**Which biaxial strain in the (100) plane gives SrNiSnH (P4/nmm) the wanted density**

Runs with LDA in VASP determine at which biaxial strain in the (100) plane the density of SrNiSnH (P4/nmm) equals 5.90 g/cm³, within 0.02 g/cm³. For this question, the workflow performs runs at -2.4, -1.2, 0, +1.2 and +2.4 % and at no intermediate setting.

A first run at 0 % returns 6.11 g/cm³.

The value so far is too high. Since stretching a crystal usually lowers its density, the search moves to +1.2 %, which gives 6.00 g/cm³.

A linear estimate from the last two runs puts the target near +2.3 %. We run at +2.4 %, the closest available setting, and obtain 5.90 g/cm³.

The result matches the target of 5.90 g/cm³ within the tolerance, and the search stops after three runs.